Search among crystals of four elements for a given transverse speed of sound

The question is which of 12 crystals of four elements reaches a transverse speed of sound of 2.22 km/s, within 0.07 km/s. Each candidate is calculated in turn, with SevenNet-0 in SevenNet 0.13.0. The candidates and their volume per atom, as known from earlier calculations, are as follows.

| candidate | structure | volume per atom (Å³) |
|---|---|---|
| In4Sb2AsP | Pc | 32.169 |
| ZrHfGe2O8 | I-4 | 10.685 |
| Cs4Ga3BSe12 | P1 | 34.489 |
| CoNiSiGe | Pmn2_1 | 12.617 |
| Zn3CdHgS5 | R3m | 22.657 |
| Th4Se3SO4 | I4mm | 19.042 |
| La2NbVO8 | I-4 | 14.193 |
| CdCuW2O8 | P2 | 12.585 |
| TiTaNbCo9 | Amm2 | 11.935 |
| YSc4InN6 | C2/m | 12.291 |
| LaGa2Ag3O6 | C2/m | 14.583 |
| Mg3Zn2CdO6 | Pm | 13.066 |

Guide for the search: in earlier results for crystals of four elements, the transverse speed of sound is mostly lower where the volume per atom is larger.

Mg3Zn2CdO6 is calculated first. The transverse speed of sound is 2.97 km/s. The result is too high. Next is a crystal with a larger volume per atom: Th4Se3SO4, with 19.042 Å³. It gives 2.22 km/s. This crystal meets the target. The search is complete.